This search looked for the biaxial strain in the (001) plane that gave TaAgO3 (cubic perovskite) a band gap of 1.542 eV, within 0.010 eV. The band gap was calculated with PBEsol, using GPAW 26.7.0. The only settings at which runs could be carried out were 0, +1.5, +3 and +4.5 %.

The first run, at 0 %, gave 1.607 eV. The value from the first run was too high, and that run had been made at one end of the range of settings. This left only settings on one side, and of these +3 % was run next, giving 1.468 eV.

A linear estimate from the last two runs put the target at about +1.4 %. The closest setting available was +1.5 %, and the run there gave 1.539 eV. This was within the tolerance of the target, so the search ended.

All the runs described above are listed in the table below, in the order in which they were carried out.

| strain (%) | band gap (eV) |
|---|---|
| 0 | 1.607 |
| 3 | 1.468 |
| 1.5 | 1.539 |